# Search for a target defect formation energy among nitrogen vacancies in crystals that contain oxygen

The question is which of 8 nitrogen vacancies in crystals that contain oxygen has a defect formation energy of 4.4 eV, within 0.1 eV. The defect formation energy is calculated for one candidate at a time with PBEsol in VASP 6.6.1.

Earlier calculations provide the maximum shift of a host atom for every candidate. These values are given in the following table.

```
candidate   crystal structure                                     defect  max. shift of a host atom (Å)
Ba3Si6N4O9                 P3  N vacancy (site 1 of 2), cell of 43 atoms                           0.10
Na2LiN3O6                Imm2  N vacancy (2-fold site), cell of 23 atoms                           0.77
NaNO3                    R-3c                N vacancy, cell of 39 atoms                           1.06
Si2N2O                 Cmc2_1                N vacancy, cell of 29 atoms                           0.30
Ti2NO                    R-3m                N vacancy, cell of 27 atoms                           0.05
LiNO3                    R-3c                N vacancy, cell of 39 atoms                           1.18
ZrHfN2O                    Cm  N vacancy (site 4 of 6), cell of 29 atoms                           0.10
Al3NO3                   R-3m                N vacancy, cell of 55 atoms                           0.06
```

Earlier results for nitrogen vacancies in crystals that contain oxygen show that those with a larger maximum shift of a host atom mostly have a lower defect formation energy. This guides the choice of candidates.

For the N vacancy in Ba3Si6N4O9, the first candidate, the result is 6.2 eV.

Because the result lies above the target, the choice falls on a crystal with a larger maximum shift of a host atom, namely the N vacancy in Si2N2O (0.30 Å). The calculated value is 5.6 eV.

From the last two results, a straight line gives a maximum shift of a host atom of about 0.70 Å as the estimate for the target. The candidate closest to it among those remaining is the N vacancy in Na2LiN3O6 (0.77 Å), for which the calculation gives 1.5 eV.

The search is concluded without a match. On the basis of the results so far and the rule guiding the search, the desired crystal should have a maximum shift of a host atom between 0.30 Å and 0.77 Å, yet none of the untried candidates falls within that interval. The closest result was that of the N vacancy in Si2N2O, at 5.6 eV.